For CoSi (P2_13), I searched for the strain along [001] under uniaxial stress that brings the volume per atom to 11.440 Å³ ± 0.007 Å³. All runs used GFN1-xTB in tblite 0.8.0. Calculations can be carried out at -1, 0, +1 and +2 % and at no other setting.

At 0 %, the first result was 11.485 Å³. So far the result is too high. It is known that stretching a crystal usually gives it more volume. On that basis I continued with -1 %, which gave 11.438 Å³. The result lies within the tolerance of the target, so no further runs are needed. I estimate by interpolation that exactly 11.440 Å³ is reached at about -0.96 %.